### The in-plane stress of Hf2Cu (I4/mmm) as we varied the biaxial strain in the (001) plane

The question was at which biaxial strain in the (001) plane the in-plane stress of Hf2Cu (I4/mmm) would reach 1.311 GPa, within 0.200 GPa, and we answered it with SevenNet-l3i5 calculations in SevenNet. Only the settings -1.6, -0.8, +0.8 and +1.6 % are admissible for the calculations.

To begin with we ran at +0.8 %, and the result was 0.958 GPa. At this point the value was too low. We knew that more stretching needs more tensile stress, so we moved to +1.6 %, which gave 1.837 GPa. The target, 1.311 GPa, fell between the results for +0.8 % and +1.6 %, two settings right next to each other. Neither result was close enough, so the search stopped there. The best we had was +0.8 %, at 0.958 GPa. Interpolating linearly, we estimated that the target lay at about +1.12 %.